Screening crystals of 5 elements for a target extinction coefficient at 589 nm

Which of the 16 crystals of 5 elements reaches an extinction coefficient at 589 nm of 0.22, within 0.05? To answer this, PBEsol calculations in GPAW 26.7.0 are run for one candidate at a time. From earlier calculations, the band gaps of the candidates are as follows.

<table>
<tr><th>candidate</th><th>structure</th><th>band gap (eV)</th></tr>
<tr><td>Zn2Cu4SiGeSe8</td><td>Amm2</td><td>0.00</td></tr>
<tr><td>CuAgHgSiSe4</td><td>I-4</td><td>0.00</td></tr>
<tr><td>Ag2HgSnSe2S2</td><td>C2</td><td>0.00</td></tr>
<tr><td>NaAlAgBS4</td><td>I-4</td><td>2.23</td></tr>
<tr><td>Zn2Cu4GeSnSe8</td><td>Amm2</td><td>0.00</td></tr>
<tr><td>ZrZnCuAgSe4</td><td>I-4</td><td>0.82</td></tr>
<tr><td>AlGaTeSeS</td><td>Cc</td><td>1.81</td></tr>
<tr><td>Cu2HgGeTe2S2</td><td>Fmm2</td><td>0.00</td></tr>
<tr><td>AlGa3Te2Se2S2</td><td>P1</td><td>1.68</td></tr>
<tr><td>Al3GaTe2Se2S2</td><td>P1</td><td>1.75</td></tr>
<tr><td>Cu2HgGeTe3S</td><td>Cm</td><td>0.00</td></tr>
<tr><td>CaAgAuSiS4</td><td>C2</td><td>0.49</td></tr>
<tr><td>Al3B3SbP2N3</td><td>P31m</td><td>0.52</td></tr>
<tr><td>ZnCuAgSiSe4</td><td>I-4</td><td>0.25</td></tr>
<tr><td>Mg4GaInAg2S8</td><td>Amm2</td><td>1.81</td></tr>
<tr><td>MgCuAgSiSe4</td><td>I-4</td><td>0.65</td></tr>
</table>

In earlier results for crystals of 5 elements, the extinction coefficient at 589 nm is mostly lower where the band gap is larger. This is used to choose the next candidate.

1. Starting with Ag2HgSnSe2S2, the calculation gives 1.02.
2. The value lies above the target, so the search turns to a larger band gap and takes AlGa3Te2Se2S2, at 1.68 eV. This gives 0.25.

Its value matches the target of 0.22 within the tolerance, so the search ends here.